The search concerns 10 crystals of space group P2_1/m. The aim is to find one with a density of 2.7 g/cm³ ± 0.1 g/cm³, calculating the candidates one at a time with PBE in VASP.

The candidates and their known mean atomic masses are listed here.

```
candidate,mean atomic mass (u)
RbBr,83
PtMoGe4,97
Sc3W,80
Ge2Sn,88
Al3BiO3,48
BaLi2S2,43
Sb,122
SnO,67
Al2O3,20
BN,12
```

Earlier results for crystals of space group P2_1/m show that those with a higher mean atomic mass mostly have a higher density. This guides the choice.

For the first candidate, Ge2Sn, the calculated density is 6.5 g/cm³. This is too high, so a crystal with a lower mean atomic mass is next: BN, with 12 u. It gives 2.7 g/cm³. The search is complete. This crystal is the one that was looked for.